Finding the share of Hf replaced by Zr that gives Hf3CN2 (P2_1/m) a chosen Debye temperature

At what share of Hf replaced by Zr does the Debye temperature of Hf3CN2 (P2_1/m) come to 553.0 K, within 6.0 K? I answered this with PET-OMat-S calculations in UPET. Because the available runs cover just 33.3, 50, 83.3 and 100 %, the question can only be answered to the resolution of these settings.

Starting at 83.3 % gives a value of 611.0 K. As the value is too high and the right direction is not yet known, the next run was at 33.3 %. It gives 530.1 K.

A straight line through the last two runs reaches the target at about 47 %. The nearest available setting is 50 %, which gives 552.4 K. This is close enough to 553.0 K to meet the tolerance, and so the search ended.